### Finding the pressure at which YRu2Si2 (I4/mmm) reaches a target mean nearest-neighbour distance

For YRu2Si2 (I4/mmm), the pressure giving a mean nearest-neighbour distance of 2.508 Å within 0.002 Å is located with RPBE calculations in GPAW. Runs exist for 0, 4, 8 and 12 GPa and for no other setting.

The first run, at 0 GPa, gives 2.555 Å.
The result is too high. It is known that pressure usually brings the atoms closer together, which points to 4 GPa. The run at 4 GPa gives 2.538 Å.
A linear estimate from the last two runs puts the target at about 11.1 GPa. The nearest setting available is 12 GPa, which gives 2.507 Å.
At 12 GPa, the result of 2.507 Å meets the target. The search took three runs.